The task is to find the biaxial strain in the (001) plane that brings the strain normal to the plane of BAs (zinc blende) to -0.984 %, within 0.200 %. Each run is a calculation with PET-OMat-S+D3(BJ) in UPET. The choice of setting is limited. A run can be made at -3, -1.5, +1.5 and +3 % only.

The first setting is -1.5 %. It gives 0.697 %. So far the result is too high. It is known that a crystal that is stretched in a plane usually gets thinner across it. The search therefore moves to +3 %. The value there is -1.674 %. Drawing a straight line through the last two points, we expect the target near +1.7 %. The run at +1.5 %, the nearest setting, gives -0.853 %. That value falls within the tolerance, and the search stops here.

The runs described so far are gathered in the table below, in their original order.

| strain (%) | normal strain (%) |
|---|---|
| -1.5 | 0.697 |
| 3 | -1.674 |
| 1.5 | -0.853 |